Calculations with the unnamed code, using PBEsol, are performed candidate by candidate in order to find which of 14 crystals of 5 elements has a maximum zone-centre phonon frequency without LO shift of 830.27 cm⁻¹, within 30.00 cm⁻¹.

The table below lists the volume per atom of each candidate, taken from calculations carried out previously.

```
candidate,structure,volume per atom (Å³)
Li2MgSiSe3S,Cm,22.169
Sr2CaGa3Si3H3,R3,17.540
Ag2H6SeSO10,P1,11.509
ZnCuAgSnS4,I-4,20.772
TiSiGeSnO8,Imm2,9.927
BaSrHfPbO6,Pmm2,14.713
ZrTiGePbO6,Pmm2,13.398
BaSrZrSnO6,P4_2/m,13.901
Sr2Li2SeSF2,P4mm,17.793
LaAg2SbSe2O2,P4mm,18.397
BaCaInRuO6,F-43m,13.166
ZnAu2SnSe3S,Cm,24.416
BaNb2Al2Pb3O12,I4mm,12.275
Ti2Al2NiCu2Pt,P-4m2,13.440
```

The choice is guided by earlier results for crystals of 5 elements, in which the maximum zone-centre phonon frequency without LO shift is mostly lower where the volume per atom is larger.

Starting with ZrTiGePbO6, one obtains a maximum zone-centre phonon frequency without LO shift of 781.50 cm⁻¹. To raise the result, a candidate with a smaller volume per atom is needed, and BaCaInRuO6 (13.166 Å³) is calculated next, giving 803.97 cm⁻¹. This is the crystal that was looked for, and no further candidates need be examined.